Screening crystals that contain iron for a target maximum atomic spin moment

Calculations with PBEsol in GPAW with local orbitals are carried out on 11 crystals that contain iron, one at a time, to find one with a maximum atomic spin moment of 3.478 μB, within 0.020 μB.

Values of the density of states near the Fermi level from earlier calculations are available for each candidate and are shown in the table below.

| candidate | structure | DOS within 0.2 eV of the Fermi level (states/eV per atom) |
|---|---|---|
| MnFeCo2 | P4/mmm | 0.6 |
| Fe3Cu3Sb2 | P-4m2 | 0.8 |
| FeCo3 | Cu3Au type | 1.2 |
| NbFeCo3Cu3 | P-4m2 | 0.6 |
| FeBiI | Pmn2_1 | 0.8 |
| FeCo | Cmmm | 1.0 |
| Fe3Sn | Fm-3m | 0.8 |
| LiFeSe2 | I4_1/amd | 1.0 |
| Li3Fe3Se4 | Cm | 0.9 |
| Fe2BiAsO6 | R3 | 0.4 |
| BiFeO3 | R3c | 0.6 |

Earlier results for crystals that contain iron show that those with a higher density of states near the Fermi level mostly have a smaller maximum atomic spin moment. This relation is used to guide the choice of candidates.

For LiFeSe2, the first crystal considered, the calculation gives 2.355 μB. Since the result falls short of the target, the next candidate should have a lower density of states near the Fermi level. Fe2BiAsO6, at 0.4 states/eV per atom, is selected and yields 3.485 μB. This crystal meets the criterion, and no further candidates need to be examined.